This memo tracks a search on TaSnSeS3 (single layer). The biaxial strain in its plane is varied until the film height is 2.96 Å within 0.01 Å. All runs use PBEsol in GPAW. The calculations cover -1, 0, +1 and +2 %. No other settings are available.

First run, at -1 %: 3.02 Å.

The first run used a setting at the end of the range. Its result was too high. Only settings on one side remain. The next run uses 0 %. It gives 2.99 Å.

A linear estimate puts the target near +1.0 %. The run at +1 %, the nearest available, gives 2.96 Å.

The target was 2.96 Å. This result is within the tolerance, so the search stops.

Run log, in chronological order:

```json
[
  {"strain (%)": -1, "height (Å)": 3.02},
  {"strain (%)": 0, "height (Å)": 2.99},
  {"strain (%)": 1, "height (Å)": 2.96}
]
```